For Na5BrCl4 (R-3m), the biaxial strain in the (0001) plane giving a maximum zone-centre phonon frequency without LO shift of 255.0 cm⁻¹ within 0.6 cm⁻¹ is located with PBEsol calculations in VASP. Computations were restricted to -2.25, -1.5, -0.75 and 0 %.

At -1.5 %, the first run yields 250.9 cm⁻¹.

The result is below the target. To find the direction, a second run is made at -0.75 %, which gives 246.4 cm⁻¹.

A linear estimate from the last two runs puts the target at about -2.18 %. The nearest setting available is -2.25 %, which gives 254.8 cm⁻¹.

The result matches the target of 255.0 cm⁻¹ within tolerance, and no further runs are needed.

All runs described above are listed below in the order in which they were performed.

| strain (%) | max. phonon at Γ, no LO shift (cm⁻¹) |
|---|---|
| -1.5 | 250.9 |
| -0.75 | 246.4 |
| -2.25 | 254.8 |